The aim is to find, among 15 crystals of four elements, one with a mean nearest-neighbour distance of 2.1897 Å within 0.0400 Å. Candidates are calculated one after the other with PBEsol in VASP 6.6.1. The table below gives the known mean atomic mass of every candidate.

```
candidate     structure  mean atomic mass (u)
Al2NiCu4Ag           Pm                  59.3
BaZr2SnO6        P4/mmm                  53.4
Sc4AlIn3N8           Pm                  41.5
Na3Cr3GeO8         P2/m                  28.4
CaFe2AsP           I4mm                  51.5
Ti4Nb4Si5Ge3         Pm                  57.6
GePbTeSe         P4/mmm                 121.6
InNi2CuBi          P3m1                 100.9
Ce2AsICl2          P4mm                  92.2
Sr2ZrTiO6          I4/m                  41.0
ScAl2InSb4         Pmm2                  87.6
ZrHf2SiO8         P-4m2                  50.4
LiVPO5             Aem2                  21.1
Sc2AlInO6         P-6m2                  32.8
LaTaZn2N4         I-4m2                  63.3
```

For crystals of four elements, earlier results indicate that the mean nearest-neighbour distance is mostly larger where the mean atomic mass is higher. The choice of candidates follows this. Starting with ZrHf2SiO8, the result is 1.9784 Å. Being below the target, this calls for a higher mean atomic mass. LaTaZn2N4, at 63.3 u, gives 2.1545 Å. The crystal matches the target value 2.1897 Å within the tolerance, which ends the search.